## Tuning W3Mo5N8 (P3m1) to a target density by way of the pressure

Goal: find the pressure at which the density of W3Mo5N8 (P3m1) reaches 12.19 g/cm³, within 0.01 g/cm³. Calculations with PBEsol in Quantum ESPRESSO 7.5 answer this. Calculations are available at 0, 2, 4 and 6 GPa and at no other settings.

First run at 0 GPa gives 12.01 g/cm³.

Current result too low, and pressure raises the density, so the search moves to 2 GPa. Result: 12.07 g/cm³.

The last two runs give a linear estimate of about 6.0 GPa. Nearest available: 6 GPa, with 12.19 g/cm³.

Close enough to 12.19 g/cm³, and the search stops here.